Using optB88-vdW in SIESTA, we searched for the biaxial strain in the (110) plane giving a density of states near the Fermi level of 1.74 states/eV per atom for Ti (fcc), to within 0.01 states/eV per atom. The search was limited to the settings for which runs were possible, namely -3, -1.5, 0, +1.5 and +3 %.

A first run at 0 % gave 1.70 states/eV per atom. The result fell short of the target. To find the direction, a second run followed at -1.5 %, which gave 1.68 states/eV per atom. From a straight line through the last two points, the target lay at about +3.0 %. The run at +3 %, the nearest setting, gave 1.78 states/eV per atom. A straight line through the last two runs reached the target at about +1.2 %. The nearest available setting was +1.5 %, which gave 1.74 states/eV per atom. This met the target of 1.74 states/eV per atom within the tolerance after four runs in total.